The task is to find which of 10 crystals of space group R-3m has a minimum optical phonon frequency of 192.4 cm⁻¹, within 5.0 cm⁻¹. For this, the minimum optical phonon frequency of one candidate after another is calculated with PBEsol, using VASP 6.6.1.

For each candidate, the bulk modulus has been calculated before. The values are as follows.

```json
[
  {"candidate": "TiTaC2", "bulk modulus (GPa)": 302},
  {"candidate": "YAuO2", "bulk modulus (GPa)": 126},
  {"candidate": "KGaO2", "bulk modulus (GPa)": 119},
  {"candidate": "RbTlO2", "bulk modulus (GPa)": 80},
  {"candidate": "Mg3Zn2O5", "bulk modulus (GPa)": 171},
  {"candidate": "CdPbTe2", "bulk modulus (GPa)": 50},
  {"candidate": "ZrTaSi2", "bulk modulus (GPa)": 143},
  {"candidate": "Hf2AlN", "bulk modulus (GPa)": 160},
  {"candidate": "LuTlS2", "bulk modulus (GPa)": 54},
  {"candidate": "Zn2Al3GaO8", "bulk modulus (GPa)": 198}
]
```

Earlier results for crystals of space group R-3m show that those with a higher bulk modulus mostly have a higher minimum optical phonon frequency. This is used to guide the choice of the next candidate.

To begin with, the minimum optical phonon frequency of Zn2Al3GaO8 is calculated. It is 177.3 cm⁻¹. The result lies below the target. For this reason TiTaC2 is taken next, as its bulk modulus is higher (302 GPa). A value of 191.9 cm⁻¹ is obtained. This result lies within the tolerance, and the search among the crystals is stopped here after two runs.